Finding the right biaxial strain in the (0001) plane for a chosen band gap in SnS2 (P6_3mc)

The task is to find the biaxial strain in the (0001) plane at which SnS2 (P6_3mc) has a band gap of 1.59 eV, within 0.02 eV, using r2SCAN+D3(BJ) calculations in VASP 6.6.1. Here the choice is restricted: a run can be set up at -1, 0, +1 and +2 %, but nowhere else.

The first run, at −1 %, gives 1.67 eV. With the first run at a limit of the range and its value too high, the remaining candidates all lie on one side. Trying 0 % next gives 1.59 eV. Close enough: the search is complete.